Which of 16 crystals of space group Cm has a band gap of 0.68 eV, within 0.10 eV? The band gap was calculated with optB88-vdW in SIESTA, one candidate at a time. Be aware that the structures were not relaxed with the same method. The relaxation was done earlier with PBEsol.

The candidates are listed below together with their mean atomic mass, which was already available.

```
candidate      mean atomic mass (u)
Al6As5P                        47.3
Co2RhIr                       103.2
TaNb5AsP5                      72.9
Zn3Cd3SeS5                     64.4
AlGaO3                         28.9
AlBN2                          16.5
Ge2Bi2Te3Se2                  122.7
Ga3In3SbAs2P3                  76.5
Al2Ga4SbAs5                    69.1
GaInSbP                        84.3
Si4GeC3                        27.6
Sc2TiSiO7                      25.3
Sc2Al3BN6                      22.1
AlGa2SbAs2                     73.0
Ge2Sb2Te3Se2                  103.3
AlGa2As3                       65.2
```

The choice is guided by earlier results for crystals of space group Cm. In these, crystals with a higher mean atomic mass mostly have a smaller band gap.

First in line is TaNb5AsP5. Its band gap is 0.00 eV. That is too low, so a crystal with a lower mean atomic mass comes next: Zn3Cd3SeS5, with a mean atomic mass of 64.4 u. It gives 1.47 eV. Drawing a straight line through the two most recent results gives a mean atomic mass of roughly 69.0 u. Among those left, Al2Ga4SbAs5 (69.1 u) is nearest, and its result is 0.15 eV. The result lies below the target. We therefore moved to a lower mean atomic mass and tried AlGa2As3 (65.2 u), which gives 0.74 eV. The search is finished: this is the crystal that was sought, found after four runs.